## The mean nearest-neighbour distance of Si3Ge2 (Cm) as a function of the pressure

Using Tersoff in LAMMPS, we seek the pressure for which the mean nearest-neighbour distance of Si3Ge2 (Cm) comes to 2.3640 Å, allowing a tolerance of 0.0010 Å. Because the runs could be performed only at 0, 1, 2 and 3 GPa, the search for the wanted value is restricted to these settings.

We begin at 0 GPa, which yields 2.3724 Å. The value so far was too high. Because pressure usually brings the atoms closer together, the next run used 2 GPa, which gave 2.3557 Å.

A straight line through the last two runs reaches the target at about 1.0 GPa. The nearest available setting is 1 GPa, which gives 2.3638 Å. This lies within the tolerance, so the search ends here.

All of these runs are collected in the following table in the order in which they were carried out.

```
pressure (GPa)  mean nearest-neighbour distance (Å)
0                                            2.3724
2                                            2.3557
1                                            2.3638
```